Calculations with SevenNet-0, run in SevenNet, are used to find the pressure at which GaInN2 (P6_3mc) has a change in volume per atom of -4.8 % to within 0.2 %. Calculations are restricted to 2, 4, 6 and 8 GPa, with no values in between.

Starting at 4 GPa gives -2.6 %.

Too high, but a single run cannot show which way to go. A second run at 8 GPa gives -4.9 %.

This is within the tolerance, so the search ends.